Using VASP 6.6.1 with PBE, we search for the share of Fe replaced by Al at which Fe2O3 (R-3c) has a density of 5.0 g/cm³, to within 0.1 g/cm³. Runs can be done at 0, 25, 50, 75 and 100 %, but not at any setting in between or beyond.

The search begins at 100 %, with a result of 3.9 g/cm³.

Starting at one end of the range gave a value below what we want. From here the search can only go one way, so we try 75 %. The result is 4.2 g/cm³.

A linear estimate from the last two runs points to about 8 %. We use 0 %, the nearest setting we can run, and obtain 6.0 g/cm³.

From a straight line through the two latest results, the target should be reached at about 42 %. Running at 50 %, the nearest option, gives 4.5 g/cm³.

A straight line through the last two runs reaches the target at about 33 %. The nearest available setting is 25 %, which gives 5.0 g/cm³.

That falls close enough to 5.0 g/cm³, and the search is done.